### Tuning the in-plane stress of SrO (rock salt) through the biaxial strain in the (111) plane

The question addressed by these PBEsol+D3 calculations in SIESTA 5.4.2 is at which biaxial strain in the (111) plane the in-plane stress of SrO (rock salt) equals -2.0 GPa, within a tolerance of 0.2 GPa. Only the settings -1, -0.5, +0.5 and +1 % were available for the runs.

The search begins at +1 %, with a result of 1.9 GPa. At this point the result is too high. It is known that more stretching needs more tensile stress. This points the search toward -0.5 %, where the value is -1.0 GPa. From the last two runs, a linear estimate puts the target at about -1.02 %. The closest setting available is -1 %, and there the result is -2.0 GPa. That value is close enough to the target of -2.0 GPa, and no further runs are needed.